Exercise: at which thickness of a film with (001) faces does the minimum direct gap of Na3PS4 (I-43m) reach 2.626 eV, within 0.010 eV? We answer this with calculations using PBE+D3 in CP2K. The crystal structures were relaxed beforehand with PBEsol. Only the following settings can be computed: 6.9, 10.4, 13.8 and 17.3 Å.

The first run is at 13.8 Å. It gives 2.425 eV. The value falls short of the target. A second point is needed to see the trend. At 10.4 Å we get 2.485 eV. The value moved toward the target but did not reach it. So we continue to 6.9 Å. It gives 2.623 eV. This value is close enough to the target of 2.626 eV. The search stops here.